**The formation energy across crystals of three elements and the search for a target value**

Goal: a formation energy of -2.44 eV/atom, within 0.10 eV/atom, among 14 crystals of three elements. Method: PBE+U in VASP, applied to one candidate after another. Previous calculations already give one property for each candidate. That property is the volume per atom. The table shows it.

```
candidate             volume per atom (Å³)
NaVO3 (C2/c)                          15.0
Gd3Mn2Ge3 (Cmcm)                      21.1
GdYNi10 (Pmmm)                        13.6
GdRhC2 (P4_1)                         14.2
VMoO5 (P4/n)                          15.0
V2Ag6O7 (P2/c)                        15.8
Na7GdIn4 (C222_1)                     30.1
NbCoF6 (P4_2/mcm)                     12.5
Gd2Al3Co (P6_3/mmc)                   19.2
Eu3Er2Ga3 (P6_3/mcm)                  29.3
Gd2Zr2O7 (Fd-3m)                      13.7
Gd5Cu2Hg (I4/mcm)                     26.3
EuDy2O4 (Pnma)                        14.9
GdVO4 (I4_1/amd)                      14.3
```

Earlier results on crystals of three elements help here. Where the volume per atom is larger, the formation energy is mostly higher. The next candidate is chosen on this basis.

The search begins with GdVO4, which gives -3.17 eV/atom. Below the target, so we move to a larger volume per atom. V2Ag6O7 (15.8 Å³) yields -1.19 eV/atom. Linear estimate from the last two results: volume per atom about 14.9 Å³. Closest remaining candidate EuDy2O4 (14.9 Å³) gives -3.74 eV/atom. The last result is too low. So the next candidate has a larger volume per atom: NaVO3, at 15.0 Å³. It gives -2.38 eV/atom. This crystal is the one sought. The search took four runs.